Task: among 14 crystals of space group R-3m, find one with a maximum zone-centre phonon frequency without LO shift of 214.3 cm⁻¹ (tolerance 20.0 cm⁻¹). Method: PBEsol, in the unnamed plane-wave code, one candidate per run. Values of mean nearest-neighbour distance from earlier calculations are as follows.

```
candidate,mean nearest-neighbour distance (Å)
CdCoO2,2.17
ErTlSe2,2.93
SnPbSe2,3.00
Hf2AlN,2.40
Ge4TeS3,2.72
ThGa2C,2.10
ZrTaGe2,2.63
AgMo,2.74
ScTiN2,2.14
Hf2Al3Pd,2.72
TiTaGe2,2.57
Y2CO,2.45
Hf2Al3Rh,2.70
RbCd4P3,2.69
```

The choice is guided by earlier results for crystals of space group R-3m, in which those with a larger mean nearest-neighbour distance mostly have a lower maximum zone-centre phonon frequency without LO shift. First candidate: RbCd4P3, with a maximum zone-centre phonon frequency without LO shift of 269.7 cm⁻¹. Too high, so a crystal with a larger mean nearest-neighbour distance is next: AgMo, with mean nearest-neighbour distance 2.74 Å. It gives 203.3 cm⁻¹. The result matches the target 214.3 cm⁻¹, so this is the crystal looked for. The search stops after two runs.